# Films that contain bismuth: selection by minimum direct gap

This section searches 12 films that contain bismuth for one with a minimum direct gap of 2.956 eV to within 0.070 eV, calculating the minimum direct gap of each candidate in turn with PBE in SIESTA 5.4.2.

Values of the mean nearest-neighbour distance from earlier calculations are given for each candidate in the table below.

| candidate | crystal structure | film | mean nearest-neighbour distance (Å) |
|---|---|---|---|
| Mg3Bi2(11-20) | P-3m1 | 4.7 Å | 2.94 |
| CaMg2Bi2(11-20) | P-3m1 | 7.1 Å | 3.00 |
| Ga2BiSb(110) | I-42d | 4.5 Å | 2.70 |
| Bi2SO2(101) | I4/mmm | 3.7 Å | 2.32 |
| CaMg2BiAs(11-20) | – | 10 Å, As at the surface | 2.81 |
| Ga4BiSbP2(11-20) | – | 8 Å, Bi at the surface | 2.46 |
| Sc2BiBrO4(101) | P4/mmm | 7.2 Å | 2.12 |
| NaBiTe2(11-20) | R-3m | 6.8 Å | 3.15 |
| MgTiNi2Bi2(11-20) | R3m | 4.3 Å | 2.45 |
| NaLi2Bi(0001) | – | 8 Å, Na at the surface | 2.87 |
| Li3Bi(0001) | – | 8 Å, Li at the surface | 2.75 |
| Y2ScBiN4(11-20) | – | 8 Å, Bi at the surface | 2.21 |

Among films that contain bismuth, a larger mean nearest-neighbour distance mostly goes with a smaller minimum direct gap, according to earlier results. The choice of the next candidate follows this trend.

The search begins with Mg3Bi2(11-20), for which the calculated minimum direct gap is 1.199 eV. The value is below the target. The next candidate, Y2ScBiN4(11-20), has a smaller mean nearest-neighbour distance (2.21 Å) and gives 1.424 eV. Below target, so the next choice is Sc2BiBrO4(101), with a smaller mean nearest-neighbour distance of 2.12 Å. It yields 2.994 eV. With a deviation from 2.956 eV inside the tolerance, this crystal is the one sought.